## Biaxial strain in the (0001) plane as a means of adjusting the minimum direct gap of Zr2SN2 (P-3m1)

We searched for the biaxial strain in the (0001) plane at which the minimum direct gap of Zr2SN2 (P-3m1) equals 1.57 eV to within 0.02 eV. All runs used PBE as implemented in ABINIT 10.8.3. The crystal structures had been relaxed beforehand with a different method, PBEsol. Calculations are available only at -1.5, 0, +1.5 and +3 %.

A first calculation at +1.5 % yielded 1.54 eV.
The value was too low, but one run cannot show the direction. We therefore ran a second calculation at −1.5 % and obtained 1.73 eV.
The target lies between the results at −1.5 % and +1.5 %, so the next run was at 0 %, between them. It gave 1.63 eV.
The search ends without a suitable setting. The neighbouring settings 0 % and +1.5 % bracket the target of 1.57 eV. Both results lie outside the tolerance. The nearer result is 1.54 eV, obtained at +1.5 %. Linear interpolation places the target at about +1.0 %.